To answer at which biaxial strain in the (0001) plane the volume per atom of W2MoO9 (P-3m1) reaches 14.450 Å³ within 0.020 Å³, runs with PET-OMat-S in UPET 0.3.1 are carried out. Only the settings 0, +1, +2 and +3 % were available for the runs.

First, 0 % is tried, giving 14.193 Å³.

It is known that stretching a crystal usually gives it more volume. With the present value too low, the next run therefore uses +2 %, which yields 14.441 Å³.

Since this result is close enough to the target of 14.450 Å³, the search ends.